At which strain along [0001] under uniaxial stress does the Sommerfeld coefficient of Co3Si (P6_3/mmc) reach 4.88 mJ/(K²·mol of atoms), within 0.02 mJ/(K²·mol of atoms)? Calculations with PBEsol+DMFT in w2dynamics answer this. Structures were relaxed beforehand with r2SCAN. The DMFT results are for the paramagnetic state at 600 K. Calculations can be run at 0, +1, +2 and +3 % only.

The first run, at 0 %, gives 4.74 mJ/(K²·mol of atoms).
Because the first run, at the end of the range, already came out too low, the search moves to the remaining side and continues with +1 %: 4.87 mJ/(K²·mol of atoms).
The result is within the tolerance, and the search stops.